**Finding the biaxial strain in the (001) plane that sets the in-plane stress of BaYCuAgO5 (P4mm)**

The target is an in-plane stress of 2.735 GPa for BaYCuAgO5 (P4mm), with a tolerance of 0.300 GPa. The biaxial strain in the (001) plane is varied, and each setting is calculated with PBE in VASP. Only the values -1, -0.5, +0.5 and +1 % can be sampled in the calculations.

The starting point is +0.5 %. It gives 1.296 GPa.

The value so far is too low. We know that more stretching needs more tensile stress. The next run therefore used +1 %. It gave 2.592 GPa.

This is within the tolerance of the target. The search ends here.